Using PBEsol in VASP, we calculate the formation energy of one candidate at a time, looking among 8 crystals of 5 elements for one that gives -0.627 eV/atom within 0.080 eV/atom. Here is the volume per atom for each candidate, as found in earlier calculations.

| candidate | volume per atom (Å³) |
|---|---|
| SrYTiB2O7 (R3) | 16.75 |
| Mg2ZnCdSeS3 (Cm) | 23.01 |
| AlGa2BP2N2 (Pm) | 13.41 |
| KLaTiRuO6 (P4mm) | 11.81 |
| Cd3HgPb2Te4Se2 (Cm) | 32.03 |
| Ca2MgP2H4O10 (P-1) | 9.68 |
| Li4Zn2SiGeO8 (Pm) | 10.44 |
| Mg5HgTe3Se2S (Cm) | 29.15 |

Among crystals of 5 elements, earlier results show that the formation energy is mostly higher when the volume per atom is larger. This guides our choice of candidate.

First up is Li4Zn2SiGeO8, for which we obtain -2.156 eV/atom.

Too low. The next candidate should have a larger volume per atom, so we take Mg2ZnCdSeS3, at 23.01 Å³, and get -1.011 eV/atom.

If the volume per atom and the result were linked by a straight line, the target would sit at about 27.23 Å³. We choose Mg5HgTe3Se2S, whose volume per atom of 29.15 Å³ is closest, and get -0.884 eV/atom.

The result is below the target. Following the rule of thumb, we move to a larger volume per atom and choose Cd3HgPb2Te4Se2 (32.03 Å³), which gives -0.327 eV/atom.

The search is now finished, and it has not found the crystal we were after. From the rule behind the search and the values computed so far, the volume per atom should fall between 29.15 Å³ and 32.03 Å³. Checking the remaining candidates shows that none of them is in this range. The nearest result came from Mg5HgTe3Se2S, at -0.884 eV/atom.